A value of the share of S replaced by Se is sought for which HfSnS4 (Pc) has a volume per atom of 19.780 Å³, within 0.200 Å³. The volume per atom is calculated with PBEsol using VASP. No settings other than 0, 12.5, 50, 75 and 100 % are available for runs.

At 75 %, a value of 22.154 Å³ is obtained.
Too high a value is obtained, and with one run alone the direction cannot be judged. A second run at 12.5 % gives 20.215 Å³.
The direction is correct, but a larger step is needed. At 0 %, a value of 19.792 Å³ is found.
The target of 19.780 Å³ is thus reached within the tolerance, and the search ends here.